# Selection of a candidate from crystals that contain tin on the basis of minimum direct gap

This section describes a search among 10 crystals that contain tin for a minimum direct gap of 0.765 eV (tolerance 0.040 eV). Candidates were calculated sequentially with PBE in VASP.

Earlier calculations provide the volume per atom for every candidate. These values are collected in the following table.

```json
[
  {"candidate": "MgZn2SnO4", "structure": "C2/m", "volume per atom (Å³)": 12.276},
  {"candidate": "HfSi2SnO8", "structure": "C2", "volume per atom (Å³)": 20.791},
  {"candidate": "SnPb2Te2Se", "structure": "Imm2", "volume per atom (Å³)": 33.469},
  {"candidate": "Sc4GeSnTe8", "structure": "C222", "volume per atom (Å³)": 30.424},
  {"candidate": "Cs4TiSnI12", "structure": "R-3m", "volume per atom (Å³)": 47.316},
  {"candidate": "VAlSn2O8", "structure": "I-4", "volume per atom (Å³)": 10.650},
  {"candidate": "Si2Ge3Sn", "structure": "Cc", "volume per atom (Å³)": 24.205},
  {"candidate": "Sn2SeS3", "structure": "Ima2", "volume per atom (Å³)": 25.325},
  {"candidate": "NiSnO3", "structure": "R-3", "volume per atom (Å³)": 11.498},
  {"candidate": "Ti3SnPb2O9", "structure": "P4/mmm", "volume per atom (Å³)": 12.434}
]
```

Previous results for crystals that contain tin show a general tendency for the minimum direct gap to be smaller when the volume per atom is larger, and candidates were chosen with this in mind.

The calculation for HfSi2SnO8, the first candidate, gives 3.383 eV. As the result exceeds the target, we turned to Cs4TiSnI12, whose volume per atom is larger (47.316 Å³). The calculated value is 0.526 eV. The value lies below the target. The next candidate, SnPb2Te2Se, has a smaller volume per atom of 33.469 Å³ and yields 0.738 eV. The search thus ends with this crystal, whose value agrees with the target of 0.765 eV within the tolerance.